For Al2Pt (antifluorite), which biaxial strain in the (001) plane gives a strain normal to the plane of 2.615 % within 0.200 %? Calculations with PBEsol in CP2K decide. Restriction: the setting is limited to -2, -1, +1 and +2 %.

Run 1 (-1 %): 1.232 %. The value so far is too low. Since a crystal that is stretched in a plane usually gets thinner across it, the next setting is -2 %, on the side this indicates. It gives 2.585 %. This is close enough to the target, and the search ends here after two runs.